Tuning the band gap of GaInS3 (R32) by biaxial strain in the (0001) plane

This search varies the biaxial strain in the (0001) plane for GaInS3 (R32). The target is a band gap of 0.32 eV, give or take 0.01 eV. The calculations use PBEsol in VASP. We can run at -0.8, 0, +0.8 and +1.6 %. No other settings are possible.

The search begins with a run at 0 %, which gives 0.39 eV. This lies above the target. A second run at +0.8 % should show which way to go. It yields 0.32 eV. The tolerance is met, so the search ends. It took two runs in total.